We sought the biaxial strain in the (0001) plane at which the effective electron mass of NaS (P6_3/mmc) reaches 0.53 mₑ within 0.01 mₑ, using PBEsol calculations in Quantum ESPRESSO. Calculations are available only at the following settings: 0, +1, +2 and +3 %.

The first setting, 0 %, gives a value of 0.47 mₑ.

The first run used the extreme setting and returned a value that was too low. This left settings on a single side of it, of which +2 % was tried next. The result was 0.56 mₑ.

A linear estimate from the last two results places the target near +1.3 %. At the closest available setting, +1 %, we obtain 0.51 mₑ.

Although the target of 0.53 mₑ is bracketed by the results at the adjacent settings +1 % and +2 %, neither result lies within the tolerance. Of the two, +1 % comes closest, giving 0.51 mₑ. Interpolating linearly between them places the target near +1.4 %.

The following table gathers the runs described above, arranged in the order in which they were made.

```
strain (%)  electron mass (mₑ)
0                         0.47
2                         0.56
1                         0.51
```